Which pressure gives Cs2SnI5Cl (I4mm) a lattice parameter a of 8.185 Å, within 0.030 Å? Runs with PBE in VASP 6.6.1 settle it. The search is limited to 0, 1, 2 and 4 GPa, as runs at other settings are not possible.

Starting at 4 GPa gives 7.798 Å. 2 GPa comes next, because pressure usually shortens the lattice parameters and the value so far is too low. It gives 7.998 Å.

A straight line through the two latest runs points to about 0.1 GPa. The run at 0 GPa, closest to it, gives 8.450 Å. The last two results, joined by a straight line, hit the target at about 1.2 GPa. A run at 1 GPa, the nearest setting, gives 8.176 Å. That result is close enough to 8.185 Å. The search stops after four runs.